Selecting among crystals that contain manganese by volume per atom

Which of 15 crystals that contain manganese has a volume per atom of 12.3 Å³, within 0.8 Å³? To answer this, the volume per atom is calculated with MACE-MPA-0 in MACE for one candidate after another.

The known mean atomic mass of all candidates is listed below.

```json
[
  {"candidate": "Mn2PbTe2Se (Imm2)", "mean atomic mass (u)": 109},
  {"candidate": "MnBi (NiAs type)", "mean atomic mass (u)": 132},
  {"candidate": "MnFeCoPd (P4mm)", "mean atomic mass (u)": 69},
  {"candidate": "MnAl2B6 (C2/m)", "mean atomic mass (u)": 19},
  {"candidate": "MnAsS (Pnma)", "mean atomic mass (u)": 54},
  {"candidate": "MnMoB2 (I4_1md)", "mean atomic mass (u)": 43},
  {"candidate": "MnFeNi6 (Pmm2)", "mean atomic mass (u)": 58},
  {"candidate": "Mn4C3O (R-3m)", "mean atomic mass (u)": 34},
  {"candidate": "BaMnBiP (I4/mmm)", "mean atomic mass (u)": 108},
  {"candidate": "MnSbSe2I (C2/m)", "mean atomic mass (u)": 92},
  {"candidate": "Mn3Al2Re (Amm2)", "mean atomic mass (u)": 67},
  {"candidate": "MnCo2B (Pnma)", "mean atomic mass (u)": 46},
  {"candidate": "MgMnSeO (Cm)", "mean atomic mass (u)": 44},
  {"candidate": "Y2TiMnO6 (P4/mmm)", "mean atomic mass (u)": 38},
  {"candidate": "MnFeNi (I4mm)", "mean atomic mass (u)": 56}
]
```

Since earlier results for crystals that contain manganese mostly pair a higher mean atomic mass with a larger volume per atom, the mean atomic mass of each candidate serves as a guide to its volume per atom.

We start with MnCo2B, which gives 9.6 Å³. The result is below the target. We therefore move to a crystal with a higher mean atomic mass, namely MnFeNi (56 u), which gives 11.4 Å³. A linear estimate puts the target at a mean atomic mass of about 61 u. Of the remaining crystals, MnFeNi6 comes closest with 58 u, and its calculation gives 11.3 Å³. Contrary to the rule of thumb, MnFeNi6 moved the result further from the target. This shows that the mean atomic mass is not all that matters. We continue. Since the value is too low, the next choice is Mn3Al2Re, with a higher mean atomic mass of 67 u. The result is 12.6 Å³. With this result, the search for a crystal near 12.3 Å³ is complete.